Screening crystals of space group P2_1/m for a specified band gap

The search covers 15 crystals of space group P2_1/m, of which one with a band gap of 3.456 eV, to within 0.100 eV, is required. Each candidate is calculated individually with optB88-vdW in CP2K 2026.2.

The table below gives the mean atomic mass of every candidate, which is known in advance.

| candidate | mean atomic mass (u) |
|---|---|
| Re2Te3Se | 139 |
| BaCSIN | 64 |
| Si2GeN4 | 26 |
| Mo2SeS3 | 61 |
| BaCSNCl | 46 |
| HfSeS | 97 |
| Si2SnN4 | 33 |
| PdPtSiGe | 101 |
| MoO3 | 36 |
| ZrSi2N4 | 29 |
| Sn2Te | 122 |
| GeSeS | 61 |
| HfSi2N4 | 42 |
| PdPtSi2 | 89 |
| HfTiN2Cl2 | 54 |

Earlier results for crystals of space group P2_1/m show that those with a higher mean atomic mass mostly have a smaller band gap, and this guides the choice of candidates.

Re2Te3Se is calculated first and gives 0.000 eV. Being too low, this value points to a crystal with a lower mean atomic mass. HfTiN2Cl2, with 54 u, is calculated next and gives 1.187 eV. The result lies below the target. A candidate with a lower mean atomic mass is therefore selected, namely Si2GeN4, at 26 u, and its calculation yields 3.508 eV. With this value, the crystal meets the target of 3.456 eV and the search is complete after three runs.